This entry searches 13 crystals of the Cu3Au type that contain platinum for a lattice parameter a of 3.6417 Å, within 0.0200 Å. Each candidate is calculated in turn with SevenNet-l3i5 in SevenNet. The table below gives the known mean atomic mass of every candidate.

```
candidate  mean atomic mass (u)
GaPt3                       164
Au3Pt                       196
Cu3Pt                        96
Co3Pt                        93
Mn3Pt                        90
CdPt3                       174
YPt3                        169
NiPt3                       161
Pd3Pt                       129
ZrPt3                       169
InPt3                       175
Pt3Pb                       198
Ni3Pt                        93
```

For crystals of the Cu3Au type that contain platinum, the mean atomic mass and the lattice parameter a mostly rise together. Earlier results show this. The choice of the next candidate follows it.

The first run is for InPt3. Its lattice parameter a is 4.0541 Å. This is too high. A crystal with a lower mean atomic mass is next: Co3Pt, with 93 u. It gives 3.6532 Å. The search ends with this crystal, after two runs. Its result is within the tolerance.